Locating a prescribed formation energy within a set of crystals of four elements

The search covers 13 crystals of four elements. The target is a formation energy of -1.1924 eV/atom with a tolerance of 0.0900 eV/atom, and each candidate is calculated singly with PBEsol in GPAW 26.7.0. The candidates and their known mean atomic masses are listed below.

```
candidate    structure  mean atomic mass (u)
HfNbSiGe        P2_1/m                  93.0
Cd2Sn2TeS3        P3m1                  85.8
MoTeN3F3            Cm                  40.3
Ta5NbMn2S12       P321                  74.6
AlInBiP           P3m1                  95.4
TaNbCN              P3                  75.0
BaLaBiH8            C2                  44.8
ZrHfGe2O8          I-4                  45.2
RbKCd2F6        P4/mmm                  46.3
HfTiNb2C4         C2/m                  57.5
AlHgBiTe4          I-4                 135.3
Ge8TeSe2S5          Cm                  64.2
Ca2ZnCl2O2      I4/mmm                  35.5
```

The choice among candidates rests on a trend seen earlier for crystals of four elements. There, a higher formation energy mostly accompanies a higher mean atomic mass.

First, Ca2ZnCl2O2 is examined. Its formation energy is -2.2907 eV/atom. Too low a value calls for a higher mean atomic mass. The candidate Ta5NbMn2S12, with 74.6 u, is calculated next and gives -1.1505 eV/atom. With this result the sought crystal is found. The search is complete.